Calculations with PBE in VASP are used to track down the strain along [010] under uniaxial stress at which the uniaxial stress of ZnBi2O6 (Pmn2_1) comes to -0.97 GPa, allowing a margin of 0.20 GPa. Because runs can only be performed at -2.4, -1.2, +1.2 and +2.4 %, the question comes down to choosing among these settings.

At -2.4 %, the opening run comes out at -1.74 GPa.

It is known that more stretching needs more tensile stress. Since the value found so far is too low, the search shifts accordingly to -1.2 %, where the result is -0.90 GPa.

That falls inside the tolerance, which brings the search to a close.